Task: among 12 crystals of space group P-4m2, find one with a minimum optical phonon frequency of 31.8 cm⁻¹, within 5.0 cm⁻¹. Each candidate is calculated separately with PBEsol in VASP.

From earlier calculations, the bulk modulus is already known for each candidate:

```
candidate  bulk modulus (GPa)
TiSnC2                  149.0
AlIn3As4                 58.8
AlGa2InP4                80.3
SiSnC2                  174.6
Zn4Te3Se                 53.5
ZrTiCo2P2               190.5
HgCdTe2                  41.7
CdPbP2                   57.0
ZnCd3Te4                 43.7
Cd4TeS3                  55.6
Pt2BrN                  138.4
ZnBeS2                   87.9
```

The choice is guided by earlier results for crystals of space group P-4m2, where a higher minimum optical phonon frequency is mostly found together with a higher bulk modulus.

First, Zn4Te3Se is calculated, giving 43.8 cm⁻¹. That is too high, so the next candidate should have a lower bulk modulus: ZnCd3Te4, with 43.7 GPa. It gives 34.5 cm⁻¹. That is within the tolerance, so this crystal is the answer, found after two runs.